# Finding the pressure that gives LaYGa4Pt4 (P4mm) the wanted change in volume per atom

This page tracks a search: what pressure brings the change in volume per atom of LaYGa4Pt4 (P4mm) to -5.75 %, to within 0.40 %? The calculations use PBEsol in the unnamed plane-wave code. We pick the answer from 4, 8, 12 and 16 GPa, because those are the only settings we can run.

Our first run uses 8 GPa and returns -4.97 %. Since the value is too high and one point gives no direction, we add a run at 12 GPa, which yields -7.00 %. Our runs at 8 GPa and 12 GPa enclose -5.75 %, but both miss it by more than the tolerance, and no setting lies between them. We therefore report 8 GPa as the closest, with -4.97 %. A linear estimate places -5.75 % at about 9.5 GPa.